### Finding the strain along [0001] under uniaxial stress that gives NbN (NiAs type) a wanted maximum zone-centre phonon frequency without LO shift

The task: find the strain along [0001] under uniaxial stress at which NbN (NiAs type) has a maximum zone-centre phonon frequency without LO shift of 624.25 cm⁻¹, to within 3.00 cm⁻¹. Each run is a PET-MAD-S 1.6 calculation in UPET. The choice is limited to 0, +0.8, +1.6 and +2.4 %, the only settings at which runs can be made.

We start at 0 % and get 663.04 cm⁻¹. The first result, taken at an end of the range, was too high. That leaves settings on one side only, so we go on with +0.8 %, which yields 645.24 cm⁻¹. Draw a straight line through the last two results: it hits the target near +1.74 %. The nearest setting we can use is +1.6 %, and it gives 624.82 cm⁻¹. This is within the tolerance, so the search stops here.